Question: at which pressure does the density of TiTaCuRu (F-43m) reach 10.891 g/cm³, within 0.020 g/cm³? I answer it with MACE-MPA-0 calculations in MACE. The settings available to me are 0, 2, 4 and 6 GPa, and no others.

The first setting I try is 6 GPa. Result: 11.102 g/cm³. The last result is too high, and pressure raises the density. I therefore chose 4 GPa as the next setting. Result: 10.999 g/cm³. A straight line through the last two runs reaches the target at about 1.9 GPa. The nearest available setting is 2 GPa, which gives 10.891 g/cm³. That is inside the tolerance, and I need no further runs.